# Matching a required entropy at 298 K within a set of crystals that contain fluorine

The question considered is which of 14 crystals that contain fluorine reaches an entropy at 298 K of 40.1 J/(K·mol of atoms), with a tolerance of 0.7 J/(K·mol of atoms). The entropy at 298 K is computed candidate by candidate, with PET-OMAD-S in UPET.

The following table gives the known mean atomic mass for all candidates.

```
candidate          mean atomic mass (u)
K4HF3 (Pm-3m)                      26.8
Cs2NaScF6 (Fm-3m)                  44.8
SrCaF4 (P4/mmm)                    33.9
SrAgTeF (P4/nmm)                   85.5
BaBrF (P4/nmm)                     78.7
RbKF2 (P4/mmm)                     40.6
BaAgTeF (P4/nmm)                   97.9
CaAgTeF (P4/nmm)                   73.6
SrBrF (P4/nmm)                     62.2
K2HF (P4/mmm)                      24.6
GaF3 (R-3c)                        31.7
LaOF (R-3m)                        58.0
RbK3F4 (Pm-3m)                     34.8
ZnPdF6 (R-3)                       35.7
```

The search draws on a tendency seen in earlier results for crystals that contain fluorine, where those with a higher mean atomic mass mostly also have a higher entropy at 298 K.

1. The search starts with K4HF3, which gives 32.2 J/(K·mol of atoms).
2. This result is too low. A crystal with a higher mean atomic mass is therefore next. This is Cs2NaScF6, with a mean atomic mass of 44.8 u. It gives 32.3 J/(K·mol of atoms).
3. Too low, so the search moves to a higher mean atomic mass. CaAgTeF, with 73.6 u, gives 39.2 J/(K·mol of atoms).
4. A straight line through the last two results puts the target at a mean atomic mass of about 77.4 u. Of the remaining candidates, BaBrF comes nearest (78.7 u) and gives 40.4 J/(K·mol of atoms).

This crystal is the one that was sought, and the search ends here.